Search among tantalum vacancies in crystals that contain nitrogen for a specified defect formation energy

For 11 tantalum vacancies in crystals that contain nitrogen, the defect formation energy is computed one by one with SevenNet-l3i5 using SevenNet, until a value of 4.043 eV within 0.100 eV is found.

The outward shift of the neighbours of each candidate is known from earlier calculations and is listed in the following table.

```
candidate  crystal structure                                              defect  mean outward shift of neighbours (Å)
Ta2WMoN4                P3m1          Ta vacancy (site 2 of 2), cell of 31 atoms                                  0.05
Ta2NbCN2                  Pm          Ta vacancy (3-fold site), cell of 35 atoms                                  0.16
TaWN2                   Imm2                        Ta vacancy, cell of 31 atoms                                  0.02
ZrTaN2                 P-6m2                        Ta vacancy, cell of 35 atoms                                  0.08
Ta3CN2                  Pmm2          Ta vacancy (site 3 of 4), cell of 23 atoms                                  0.10
TaWMo2N4                P3m1                        Ta vacancy, cell of 31 atoms                                  0.05
TaNbN                   P31m                        Ta vacancy, cell of 26 atoms                                  0.01
TaMoCN                  P3m1                        Ta vacancy, cell of 35 atoms                                  0.12
TaNbN2                  Imm2                        Ta vacancy, cell of 31 atoms                                  0.11
TaNbVN3                 P3m1                        Ta vacancy, cell of 23 atoms                                  0.10
TaNbCN                  Pmm2  Ta vacancy (next to 4 C and 2 N), cell of 31 atoms                                  0.16
```

Earlier results for tantalum vacancies in crystals that contain nitrogen show that a larger outward shift of the neighbours mostly goes with a higher defect formation energy. This is used to guide the choice of candidates.

1. A first calculation is made for the Ta vacancy in TaWMo2N4, giving 0.834 eV.
2. As the value lies below the target, the Ta vacancy in Ta2NbCN2 is selected, having a larger outward shift of the neighbours of 0.16 Å. It gives 4.044 eV.

This is the crystal that was sought, and the search ends after two runs.